This section determines, by revPBE calculations in SIESTA, the share of Hf replaced by Zr that brings the density of Hf3N4 (Fd-3m) to 7.8 g/cm³ within 0.3 g/cm³. Calculations are available only at the following settings: 0, 33.3, 66.7, 83.3 and 100 %.

At 100 % the calculation yields 5.6 g/cm³.

With 83.3 %, the next run gives 6.4 g/cm³. This setting was chosen because the first run, made at the outermost available setting, gave a value below the target, which leaves settings on one side only.

The linear estimate based on the last two runs is 54 %. At 66.7 %, the nearest setting available, the result is 7.2 g/cm³.

Since the value approached the target without reaching it, the setting is moved further, to 33.3 %, giving 8.8 g/cm³.

Settings 33.3 % and 66.7 % are adjacent, and the target 7.8 g/cm³ falls between their results. Neither lies within the tolerance. Closest setting: 66.7 %, with 7.2 g/cm³. Estimated setting for the target, by linear interpolation: about 54 %.